The goal is to find the share of N replaced by As at which the mean nearest-neighbour distance of InN (zinc blende) comes to 2.6245 Å, give or take 0.0200 Å. The tool for this is LDA, run in SIESTA. The calculations could be run only at 0, 25, 50, 75 and 100 %.

The first run, at 0 %, gives 2.1525 Å. The first result, from an end of the range, was too low. All remaining settings lie on one side of it. The next choice is 25 %. That run returns 2.2429 Å. The step helped, but it fell short. We go further, to 75 %. There the value is 2.3783 Å. That was the right direction, just too short a step. So we push on to 100 %. The result is 2.6242 Å. It lies within the tolerance of the target. No further run is needed.